I look among 10 point defects in crystals that contain oxygen for one with a change in volume per atom of 5.5 % within 0.2 %, calculating each candidate in turn with SevenNet-0 in SevenNet.

The distance to the site's neighbours of each candidate is known from earlier calculations and is listed below.

```
candidate  crystal structure                      defect  mean distance to neighbours (Å)
TiO2                    Pbcn                      25% Ga                           2.0065
SrLaGaO4                I4mm  Si-doped, cell of 35 atoms                           1.8344
CaRhO3                  Cmcm                     5.56% N                           1.8620
Sr2TiSnO6               I4/m  Nb-doped, cell of 40 atoms                           2.0143
SrCa4O5                 C2/m   P-doped, cell of 30 atoms                           2.7035
ScAlO3                  Pnma                      25% Hf                           2.2739
ZrHf2TiO8                I-4  Bi-doped, cell of 24 atoms                           2.3598
Mg2VO4                spinel  As-doped, cell of 28 atoms                           2.2154
CdO                rock salt   S-doped, cell of 32 atoms                           2.5472
V2Cd2O7                 C2/m   P-doped, cell of 33 atoms                           2.2581
```

Among point defects in crystals that contain oxygen, those with a larger distance to the site's neighbours have mostly shown a larger change in volume per atom in earlier results. I relied on this when selecting candidates.

1. My first calculation is for As-doped Mg2VO4 and gives 4.5 %.
2. That is too low, so I take a crystal with a larger distance to the site's neighbours next: Bi-doped ZrHf2TiO8, with 2.3598 Å. It gives 4.9 %.
3. Drawing a straight line through the last two results, I expect the target at a distance to the site's neighbours of about 2.5764 Å. S-doped CdO, with 2.5472 Å, is nearest and gives 2.8 %.
4. The result for S-doped CdO moved away from the target, against the rule of thumb, so the distance to the site's neighbours is not all that counts. I continue the search. Since the value is below the target, I choose P-doped SrCa4O5, whose distance to the site's neighbours is larger at 2.7035 Å. Its result is 5.5 %.

It matches the target of 5.5 %, so the search ends with this crystal.